# Tuning the transverse strain of MgZn2CdS4 (P3m1) by strain along [0001] under uniaxial stress

Which strain along [0001] under uniaxial stress gives MgZn2CdS4 (P3m1) a transverse strain of -0.5 %, within 0.1 %? This is determined with MACE-MPA-0 in MACE 0.3.16. Runs are possible only at the following settings: -3, -1.5, +1.5 and +3 %.

First run at -3 %: 0.9 %. So far the result is too high, and because a crystal that is stretched in one direction usually shrinks across it, the search moves to -1.5 %: 0.4 %.

By a straight line through the last two runs, the target lies near +1.2 %. At +1.5 %, the nearest available setting, the result is -0.4 %. That is close enough to the target, so the search stops here.

The runs, in the order in which they were carried out, are as follows.

```
strain (%)  transverse strain (%)
-3                            0.9
-1.5                          0.4
1.5                          -0.4
```